# Finding a crystal with a given heat capacity at 300 K among crystals of space group P2_1/c

Among 12 crystals of space group P2_1/c, I searched for one whose heat capacity at 300 K is 18.2 J/(K·mol of atoms) to within 0.2 J/(K·mol of atoms). Each candidate was calculated separately with PET-OMAD-S in UPET.

The candidates and their known mean atomic mass are as follows.

```
candidate,mean atomic mass (u)
OsP4,62.8
CdP4,47.3
FeAsS,54.3
RuP4,45.0
OsAsS,99.1
ZrO2,41.1
HfS2,80.9
RuAsS,69.4
HfO2,70.2
HfSe2,112.1
PdPtAs4,100.2
TiO2,26.6
```

Earlier results for crystals of space group P2_1/c show that those with a higher mean atomic mass mostly have a higher heat capacity at 300 K. I use this to guide the choice. I began with HfO2, whose heat capacity at 300 K I calculated as 19.1 J/(K·mol of atoms). The result is above the target. Next came FeAsS, with a lower mean atomic mass of 54.3 u, which gave 21.5 J/(K·mol of atoms). The result for FeAsS moved away from the target, against the rule of thumb, so mean atomic mass alone does not settle the matter. I continued the search. Since the value exceeds the target, I took TiO2, whose mean atomic mass is lower at 26.6 u. The result was 18.3 J/(K·mol of atoms). That matches the target of 18.2 J/(K·mol of atoms) within the tolerance, so this is the crystal I was after.